## GaSe (P6_3mc): adjusting the strain along [11-20] under uniaxial stress to reach a given band gap

In this exercise we ask at which strain along [11-20] under uniaxial stress the band gap of GaSe (P6_3mc) reaches 0.669 eV, within 0.008 eV. We answer the question with LDA calculations in GPAW. The crystal structures used here had been relaxed beforehand with r2SCAN+D3(BJ). The set of possible settings is fixed: runs can be made at -0.5, 0, +0.5 and +1 %, but not at any other value.

The first calculation, at 0 %, yields 0.728 eV.

This is too high, and from a single run we cannot tell which way to go, so we make a second run at +1 %. It gives 0.646 eV.

Fitting a straight line through the last two runs, we expect the target at about +0.72 %, so the next run is at +0.5 %, the nearest possible setting. It gives 0.686 eV.

At this point the search stops without success: the settings +0.5 % and +1 % are adjacent, their results bracket the target of 0.669 eV, and both lie outside the tolerance. The nearest result belongs to +0.5 % and is 0.686 eV. A straight line through the two points crosses the target near +0.71 %.